## Searching crystals that contain antimony for a set minimum direct gap

The task was to find, among 10 crystals that contain antimony, one whose minimum direct gap was 2.852 eV within 0.100 eV. Candidates were calculated one at a time with PBE in Quantum ESPRESSO. The mean nearest-neighbour distance of each candidate was known from earlier calculations:

```
candidate	structure	mean nearest-neighbour distance (Å)
VFeSb	half-Heusler	2.5093
CaSb2O6	P-31m	2.0709
Bi3SbPClO4	Cm	2.3470
MgSb2O6	P4_2/mnm	2.0231
Li2BiSbF12	P-1	1.9903
ScPtSb	half-Heusler	2.7656
GaAlSb2	Pmn2_1	2.6882
AlGa2Sb3	I-4m2	2.6888
K3Sb	Fm-3m	3.6814
Sr2AlSbO6	Fm-3m	2.1104
```

Among crystals that contain antimony, earlier results had shown that the minimum direct gap was mostly smaller where the mean nearest-neighbour distance was larger. We used this to pick candidates.

The first candidate was MgSb2O6, with a minimum direct gap of 1.002 eV. Since the result was too low, we chose Li2BiSbF12, with a smaller mean nearest-neighbour distance of 1.9903 Å. It gave 2.898 eV. This was the crystal the search had been looking for, found after two runs.